## Matching a wanted formation energy across crystals of space group P3m1 that contain carbon

The task is to find, among 8 crystals of space group P3m1 that contain carbon, a crystal whose formation energy is -0.43 eV/atom within 0.06 eV/atom. Each candidate is calculated in turn with optB86b-vdW, using VASP 6.6.1.

Earlier calculations give the volume per atom of each candidate:

| candidate | volume per atom (Å³) |
|---|---|
| GeSn2C | 21.7 |
| Hf3Mo3C2N4 | 11.1 |
| Zr3Mo3C2N4 | 11.3 |
| VSiC2 | 10.9 |
| NbVC | 12.5 |
| Ge2SnPb5C4 | 22.2 |
| Ti3Mo3C2N4 | 10.0 |
| TiSiC2 | 11.7 |

Guide for the search: in earlier results for crystals of space group P3m1 that contain carbon, a larger volume per atom mostly came with a higher formation energy. Starting with Ge2SnPb5C4, the formation energy comes out as 1.02 eV/atom. This is too high, so the next candidate has a smaller volume per atom: Zr3Mo3C2N4, at 11.3 Å³. It gives -0.79 eV/atom. The linear estimate from the last two results places the target near a volume per atom of 13.5 Å³. The closest candidate left is NbVC (12.5 Å³), which yields -0.45 eV/atom. The match is within the tolerance, so the search over crystals is complete.